Target: an effective hole mass of 0.611 mₑ (within 0.070 mₑ) among 11 crystals of space group Cm. Candidates are calculated one at a time with GLLB-SC using GPAW 26.7.0. Before these calculations, all structures had been relaxed with PBEsol. Known band gap of the candidates, from earlier calculations:

| candidate | band gap (eV) |
|---|---|
| Ge2Bi2Te5 | 0.6 |
| MgZn2Be2O5 | 4.5 |
| Mg3CdO4 | 3.5 |
| TiSn3Se2S6 | 0.8 |
| Mg5HgTe2Se3S | 2.6 |
| Zn2Cd2SeS3 | 2.3 |
| Al7Ga2As6P3 | 2.4 |
| HgPb5Te5S | 1.3 |
| Zn3Cd3SeS5 | 2.6 |
| Zn5CdTeSeS4 | 1.9 |
| MgCd2HgSe4 | 1.5 |

Within crystals of space group Cm, earlier data link a larger band gap with a larger effective hole mass in most cases. This guides the choice, and the rule is not applied beyond crystals of space group Cm.

First candidate: MgCd2HgSe4, giving 0.290 mₑ.

Too low: the search moves to a larger band gap, choosing Zn5CdTeSeS4 (1.9 eV). The result is 0.509 mₑ.

Drawing a straight line through the last two results gives a band gap near 2.1 eV. Zn2Cd2SeS3, with 2.3 eV, is the closest left and gives 0.442 mₑ.

Zn2Cd2SeS3 does not follow the rule of thumb, and the band gap evidently is not all that matters. The search goes on. The next candidate, Mg5HgTe2Se3S, has a larger band gap of 2.6 eV and gives 0.597 mₑ.

The value lies within the tolerance, so this crystal is the answer to the search.